## The Grüneisen parameter of crystals that contain carbon: selecting a candidate with a desired value

Which of 11 crystals that contain carbon has a Grüneisen parameter of 1.194, to within 0.020? To answer this, the Grüneisen parameter is calculated with PBEsol in VASP for one candidate at a time. The candidates, together with their shear moduli from earlier calculations, are listed below.

\begin{tabular}{lrr}
\hline
candidate & structure & shear modulus (GPa) \\
\hline
YB2C2 & P4/mbm & 132.7 \\
CsRbPdC2 & P3m1 & 13.5 \\
ZrWC2 & P-6m2 & 157.8 \\
Ti2VCN2 & I4/mmm & 202.6 \\
Ta2C & CdI2 type & 148.3 \\
Lu3InC & Pm-3m & 78.9 \\
Sc3InC & Pm-3m & 87.8 \\
ZrTiC & R3m & 79.8 \\
CdCN2 & R-3m & 24.2 \\
ZrHf3C4 & Pm-3m & 187.2 \\
Y3PbC & Pm-3m & 63.9 \\
\hline
\end{tabular}

Earlier results for crystals that contain carbon show that those with a higher shear modulus mostly have a larger Grüneisen parameter, and this guides the choice of candidates.

For Ta2C, the first candidate, the calculation yields 1.417. To lower the result, the search moves to a lower shear modulus, selecting Sc3InC (87.8 GPa). The value obtained is 1.271. On a linear estimate, the target should be met at a shear modulus near 55.9 GPa. Y3PbC, with a shear modulus of 63.9 GPa, is the nearest of the remaining crystals and gives 1.333. With Y3PbC, the result moves away from the target, in contrast to what the rule of thumb suggests. Since the shear modulus is clearly not decisive by itself, the search is continued. To lower the result, the search moves to a lower shear modulus, selecting CdCN2 (24.2 GPa). The value obtained is 1.257. Since the value exceeds the target, the next candidate should have a lower shear modulus. The choice falls on CsRbPdC2 (13.5 GPa), which gives 1.177. This crystal thus satisfies the criterion, and the search ends here.